Target: a volume per atom of 14.0 Å³ (tolerance 0.1 Å³) for CuSbF4 (Cmmm), to be reached by adjusting the pressure. Method PBEsol, code VASP 6.6.1. Calculations are limited to 0, 3, 6 and 12 GPa.

The first run, at 0 GPa, gives 14.6 Å³. The result so far is too high, and pressure lowers the volume per atom. This points to 3 GPa. Result: 14.0 Å³. This matches the target within tolerance. Two runs in total.